This entry searches 10 crystals of space group I4/mmm for one with a volume per atom of 18.1 Å³, within 0.4 Å³. Candidates are calculated one by one with PBE in VASP.

For every candidate, the mean atomic mass is already known. It is listed below.

| candidate | mean atomic mass (u) |
|---|---|
| Al2B2N | 17.9 |
| Lu4ZrO | 134.5 |
| Y2HfF | 93.8 |
| YNb2 | 91.6 |
| ReP2 | 82.7 |
| Pd4Pt | 124.2 |
| KTaSe2 | 94.5 |
| GeSn2 | 103.3 |
| InP | 72.9 |
| CsC2 | 52.3 |

In earlier data on crystals of space group I4/mmm, candidates whose mean atomic mass is higher mostly also have a volume per atom that is larger. The next pick relies on this.

The first candidate is ReP2. Its volume per atom is 22.6 Å³. This is too high. The next candidate is CsC2, whose mean atomic mass is lower, at 52.3 u. It gives 19.4 Å³. Above the target. A lower mean atomic mass is needed, so Al2B2N comes next, with 17.9 u. Its result is 12.2 Å³. Status: no match. Expected mean atomic mass range: 17.9 u to 52.3 u, from the results so far and the search rule. Untried candidates in this range: none. Closest result: CsC2, with 19.4 Å³.